Dependence of the band gap of B2SbAs (P3m1) on biaxial strain in the (0001) plane

We determine the biaxial strain in the (0001) plane at which the band gap of B2SbAs (P3m1) reaches 0.60 eV, within 0.01 eV, using PBE calculations in GPAW. Calculations are available only at -2.4, -1.6, -0.8 and 0 %.

The first run, at 0 %, gives 0.62 eV. Because the first run, at the end of the range, produced a value above the target, the search continued on the only side left. The run at -0.8 % gave 0.60 eV. With this, the search for 0.60 eV is complete after two runs.